Among 16 crystals that contain strontium, the search is for a crystal with a shear modulus of 23 GPa, within 3 GPa, and the candidates are taken one by one and calculated with MACE-MPA-0 using MACE 0.3.16.

For each of the candidates, the formation energy is known from previous calculations, as summarised in the table that follows.

```json
[
  {"candidate": "SrZrNi2Sb2", "structure": "R3m", "formation energy (eV/atom)": -0.6754},
  {"candidate": "K2SrSb2O7", "structure": "I4/mmm", "formation energy (eV/atom)": -1.9774},
  {"candidate": "SrCaFe4As4", "structure": "Cmmm", "formation energy (eV/atom)": -0.5217},
  {"candidate": "SrCaSb", "structure": "I4/mmm", "formation energy (eV/atom)": -0.9162},
  {"candidate": "SrO", "structure": "zinc blende", "formation energy (eV/atom)": -2.7200},
  {"candidate": "SrAlSn", "structure": "P6_3/mmc", "formation energy (eV/atom)": -0.4488},
  {"candidate": "SrHf2PbO6", "structure": "P4/mmm", "formation energy (eV/atom)": -3.1154},
  {"candidate": "SrSn2PbO6", "structure": "P4/mmm", "formation energy (eV/atom)": -1.9243},
  {"candidate": "Sr4LiMg", "structure": "I422", "formation energy (eV/atom)": -0.0063},
  {"candidate": "Ba3SrCu4O8", "structure": "Cm", "formation energy (eV/atom)": -1.7813},
  {"candidate": "Cs5Sr2As3", "structure": "I4/mmm", "formation energy (eV/atom)": -0.5303},
  {"candidate": "K5Sr2Bi3", "structure": "I4/mmm", "formation energy (eV/atom)": -0.5270},
  {"candidate": "SrCaPt3O8", "structure": "R3m", "formation energy (eV/atom)": -1.5145},
  {"candidate": "BaSrHf2O6", "structure": "Pmm2", "formation energy (eV/atom)": -3.5251},
  {"candidate": "SrPd4Pt", "structure": "Cmmm", "formation energy (eV/atom)": -0.4242},
  {"candidate": "Sr3ZnO", "structure": "Pm-3m", "formation energy (eV/atom)": -1.1442}
]
```

For crystals that contain strontium, earlier results indicate that a higher formation energy mostly comes with a lower shear modulus. This relation is used to direct the search.

The search begins with SrCaPt3O8, whose shear modulus comes out as 37 GPa. Because the value exceeds the target, SrCaSb is tried next, since its formation energy of -0.9162 eV/atom is higher. It returns 23 GPa. With this result, the crystal in question is identified as the one that was sought, after two runs in total.